Which of the crystals of space group P-4m2 that contain arsenic has the wanted entropy at 298 K

The question was which of 14 crystals of space group P-4m2 that contain arsenic had an entropy at 298 K of 28.3 J/(K·mol of atoms), within 0.5 J/(K·mol of atoms). I calculated the entropy at 298 K for one candidate at a time with PBEsol in Quantum ESPRESSO 7.5. The table below lists the mean nearest-neighbour distance of each candidate, taken from earlier calculations.

| candidate | mean nearest-neighbour distance (Å) |
|---|---|
| In2SbAs | 2.700 |
| GaInAs2 | 2.514 |
| In2AsP | 2.577 |
| Li2ZnCdAs2 | 2.605 |
| Ga2AsP | 2.387 |
| GaAlAs2 | 2.455 |
| Na2MgZnAs2 | 2.750 |
| Al2AsP | 2.406 |
| Ga2AsN | 2.133 |
| AlInAs2 | 2.510 |
| InBAs2 | 2.272 |
| Ga2SbAs | 2.523 |
| GaAl3As4 | 2.458 |
| AlBAs2 | 2.216 |

Among crystals of space group P-4m2 that contain arsenic, earlier results showed mean nearest-neighbour distance and entropy at 298 K mostly rising together: a larger mean nearest-neighbour distance usually meant a higher entropy at 298 K. This guided the choice.

1. The first candidate was AlBAs2, and its entropy at 298 K came out as 22.5 J/(K·mol of atoms).
2. Too low, so I moved to a larger mean nearest-neighbour distance and tried Al2AsP, whose mean nearest-neighbour distance is 2.406 Å. The result was 24.4 J/(K·mol of atoms).
3. The result was below the target, so the next candidate needed a larger mean nearest-neighbour distance. I chose Ga2SbAs (2.523 Å), which gave 36.1 J/(K·mol of atoms).
4. The last two points, on a straight line, pointed to a mean nearest-neighbour distance of about 2.445 Å. Among the remaining crystals, GaAlAs2 with 2.455 Å was closest. It gave 30.4 J/(K·mol of atoms).

No untried candidate had a mean nearest-neighbour distance between 2.406 Å and 2.455 Å, which is where the results and the search rule placed the crystal we were after. I closed the search at that point. The closest value came from GaAlAs2, at 30.4 J/(K·mol of atoms).